To find a crystal among 13 crystals that contain iron with a Debye temperature of 451.89 K, within 7.00 K, the candidates were calculated one by one with PBEsol, using the unnamed code. Before the search, the volume per atom of every candidate was available from earlier work, and these values were tabulated as follows.

| candidate | volume per atom (Å³) |
|---|---|
| V2Fe2BiSb (P-4m2) | 16.162 |
| Fe6Ge2B (P-62m) | 10.980 |
| V7Fe (I4/mmm) | 12.420 |
| Fe2NiPt5 (I4/mmm) | 13.832 |
| MnAlFeNi (F-43m) | 11.333 |
| FeCoNi4Pt3 (Cm) | 12.193 |
| HfFe2 (cubic Laves) | 13.587 |
| Fe3Co5 (I4/mmm) | 10.739 |
| MnFeC2O6 (R-3) | 9.672 |
| FeGe2 (P4/mmm) | 14.104 |
| FeSn (CsCl type) | 14.661 |
| FeCoRuGe (F-43m) | 12.193 |
| FeCo3Ge (Cmcm) | 11.065 |

For crystals that contain iron, a larger volume per atom had mostly coincided with a lower Debye temperature in earlier results, so candidates were selected with this in mind.

First, FeCoNi4Pt3 was calculated, with a result of 392.93 K. To bring the value up, the search moved to a smaller volume per atom: Fe3Co5, with 10.739 Å³, gave 453.73 K. With this result the crystal being looked for had been found, after two runs.